We want the share of Ga replaced by Al at which ZnGaTlO4 (R3m) has a lattice parameter a of 3.3848 Å, give or take 0.0040 Å. To find it we run PBE calculations with VASP 6.6.1. Keep in mind, though, that runs are possible at 0, 33.3, 66.7 and 100 % and nowhere in between.

Beginning at 100 %, the result is 3.3598 Å. An extreme setting was tried first, and its value is too low. The search therefore moves to the remaining side, starting with 66.7 %, which yields 3.3853 Å. That is within the tolerance of the target, so the search stops here.